Our question: at what biaxial strain in the (001) plane does the density of ZnGa2S4 (I-4) reach 3.74 g/cm³, within 0.01 g/cm³? We answer it with r2SCAN calculations in VASP. The answer must come from the settings we can actually run. Those are -2, -1, 0, +1 and +2 %, and only those.

The first run is at 0 %. It gives 3.78 g/cm³. We are too high at the moment. Recall that stretching a crystal usually lowers its density. This points us to +2 %, which gives 3.71 g/cm³.

From a straight line through the last two results, we expect the target near +1.1 %. The nearest setting on offer is +1 %. There we get 3.74 g/cm³. That is within the tolerance, so the search ends.